Which of 13 films with (10-10) faces has an electron affinity of 3.69 eV, within 0.10 eV? Calculations with HSE06@PBE in GPAW, one candidate at a time, can find out. These values rest on structures that had already been relaxed with a different method, PBE. The table below lists the band gap of each candidate, taken from earlier calculations.

\begin{tabular}{lrrr}
\hline
candidate & crystal structure & film & band gap (eV) \\
\hline
GaP(10-10) & wurtzite & 13.5 Å & 2.1 \\
AlGa2In3N6(10-10) & P31m & 10.1 Å & 1.7 \\
Pb3Te2Se(10-10) & P-3m1 & 7.9 Å & 1.1 \\
ZnS(10-10) & P6\_3mc & 13.3 Å & 3.0 \\
Al5GaN6(10-10) & P31m & 4.7 Å & 3.1 \\
CaLiAs(10-10) & P-62m & 12.4 Å & 1.4 \\
CsTlI2(10-10) & P-3m1 & 9.0 Å & 3.7 \\
Mg6Te2SeS3(10-10) & P31m & 12.8 Å & 3.3 \\
ZnSe(10-10) & wurtzite & 3.5 Å & 3.2 \\
MgCd2Se3(10-10) & P6\_3mc & 3.8 Å & 2.8 \\
MgZn3Cd2O6(10-10) & – & 10 Å, Cd at the surface & 2.6 \\
BN(10-10) & wurtzite & 15.5 Å & 5.3 \\
Mg3Te2Se(10-10) & – & 12 Å, Se at the surface & 3.1 \\
\hline
\end{tabular}

Guided by earlier results for films with (10-10) faces, the search relies on the finding that those with a larger band gap mostly show a smaller electron affinity. First up is ZnSe(10-10), with a result of 3.28 eV. Below the target, then. Next in line is MgZn3Cd2O6(10-10), chosen for its smaller band gap of 2.6 eV, and it gives 4.56 eV. A straight line through the last two results puts the target at a band gap of about 3.0 eV. Of the candidates left, ZnS(10-10) comes nearest (3.0 eV), and it gives 3.68 eV. This is the crystal the search was looking for, found after three runs.